## Search across crystals of four elements for a given minimum optical phonon frequency

Which of the 12 crystals of four elements has a minimum optical phonon frequency of 58.3 cm⁻¹, to within 3.0 cm⁻¹? The minimum optical phonon frequency is calculated for one candidate at a time with PBEsol in the unnamed code. Earlier calculations give the following values of bulk modulus for the candidates.

```
candidate	structure	bulk modulus (GPa)
Al4SbAs2P	Cm	69.30
ScZrTaO6	P4_2nm	209.40
HfNbMo2N4	P3m1	331.40
ScInW2O8	P-3m1	37.15
HfTi2NiSi4	Pm	133.81
ZrTiMo2N4	P3m1	311.10
Ti4Al3CoCu8	P4/mmm	144.08
KLaRu2O6	Amm2	169.96
Mg3ZnGe2O8	R-3m	172.06
Al4CdAs4S	R3m	69.85
AlCuAgIr	P3m1	170.81
Al2GaIn2N5	R3m	165.38
```

In earlier results for crystals of four elements, crystals whose bulk modulus is higher mostly have a minimum optical phonon frequency that is higher as well. This trend steers the search.

1. First, ZrTiMo2N4 is calculated, giving 122.7 cm⁻¹.
2. Since the value is too high, Ti4Al3CoCu8 is tried next because of its lower bulk modulus of 144.08 GPa. Its result is 50.1 cm⁻¹.
3. From the last two results, a linear estimate places the target at about 162.94 GPa in bulk modulus. Among those left, Al2GaIn2N5 is nearest, with 165.38 GPa, and returns 59.6 cm⁻¹.

This is the crystal the search was looking for, so it ends here.